# The Young's modulus of crystals that contain carbon and a search for a target value

The task is to find which of 13 crystals that contain carbon comes to a Young's modulus of 422.29 GPa, allowing 10.00 GPa. The candidates are calculated with PET-OMat-S in UPET, one at a time.

The formation energy of each candidate is already known from earlier calculations and is listed in the table below.

| candidate | formation energy (eV/atom) |
|---|---|
| Ta4CN2 (I-4m2) | −0.86 |
| TaNbV2CN3 (P4mm) | −0.86 |
| Si7GeC6 (Imm2) | −0.07 |
| In2CN (R-3m) | 0.88 |
| SnC (wurtzite) | 0.74 |
| Si5Ge5SnC (Cm) | 0.12 |
| Zn3Ge3B2C2 (P-6m2) | 0.68 |
| Zn2Ga2C3 (R3m) | 0.80 |
| Hf2TaC3 (Immm) | −0.93 |
| HfTiC2 (P6_3mc) | −0.40 |
| Hf3TaC4 (R-3m) | −0.95 |
| ZrTi2MoC4 (C2/m) | −0.66 |
| NbMo2CN2 (P-6m2) | −0.64 |

Among crystals that contain carbon, the Young's modulus has mostly been found to decrease as the formation energy becomes higher in earlier results, so this helped decide which candidate to try next.

The search starts with Ta4CN2, which gives 463.50 GPa.

This is too high, so the next candidate has a higher formation energy: ZrTi2MoC4, with −0.66 eV/atom. It gives 422.30 GPa.

This matches the target of 422.29 GPa within the tolerance, so the search among the crystals ends here.